At what share of Si replaced by C does the volume per atom of Si (diamond) reach 13.773 Å³, to within 2.000 Å³? Calculations with rSCAN in GPAW answer the question. Any answer has to come from a short list, since runs are available at 0, 12.5, 62.5, 87.5 and 100 % and nowhere in between.

The opening run is made at 0 % and returns 20.136 Å³.

The search began at an extreme setting, and the result came out too high. That leaves settings on one side only. Trying 12.5 % next gives 17.273 Å³.

We are heading the right way but have not gone far enough, so 87.5 % comes next. It gives 6.818 Å³.

Because the target falls between the results for 12.5 % and 87.5 %, the next setting is 62.5 %, which lies between them. It gives 9.144 Å³.

Neither 12.5 % nor 62.5 % will do, although the target of 13.773 Å³ sits between their results. These are neighbouring settings, so nothing in between is available. The best that can be offered is 12.5 %, at 17.273 Å³, while a linear estimate places the ideal setting near 34 %.